### Finding the right biaxial strain in the (0001) plane for a chosen density in AlGa2In2Sb5 (R3m)

At which biaxial strain in the (0001) plane does the density of AlGa2In2Sb5 (R3m) reach 5.43 g/cm³, give or take 0.01 g/cm³? Calculations with MACE-MPA-0+D3(BJ) in MACE can answer that. Runs are possible at -0.75, 0, +0.75 and +1.5 %, and at no other settings.

A first calculation at +0.75 % yields 5.32 g/cm³. Physics gives a clear hint here, since stretching a crystal usually lowers its density. As the value so far is too low, the next step is -0.75 %, which yields 5.43 g/cm³. This is close enough to the target of 5.43 g/cm³, and the search stops.